Using GPAW 26.7.0 with HSE06@PBE, I searched for the biaxial strain in the (001) plane at which the minimum direct gap of WMoO6 (P4cc) comes to 2.59 eV, within 0.01 eV. Structures: relaxed earlier with PBEsol, then used as they were. The runs are limited to the following settings: -2.4, -1.6, -0.8 and 0 %.

The first calculation, at 0 %, gives 2.46 eV. First run: an extreme setting, and the value is too low. There is nothing further out in that direction, so the search moves the other way. -0.8 % gives 2.53 eV.

The last two runs, joined by a straight line, hit the target at roughly -1.49 %. -1.6 % is the nearest setting I can use, and it gives 2.59 eV. This one is inside the tolerance, and the search ends with three runs.